**WSeS (P-6m2): adjusting biaxial strain in the (0001) plane to reach a set band gap**

Goal: a band gap of 0.63 eV (within 0.02 eV) for WSeS (P-6m2), reached by changing the biaxial strain in the (0001) plane. Calculations were done with LDA in VASP 6.6.1. Before these calculations, all structures had already been relaxed with PBE+D3(BJ). Only the settings -1, 0, +1 and +2 % were available for the runs.

The search began at +2 %. The result was 0.44 eV. After the first run at the end of the range gave too low a value, the only settings left were on one side of it. We ran +1 % next. The result was 0.63 eV. This was within the tolerance, so the search ended after two runs.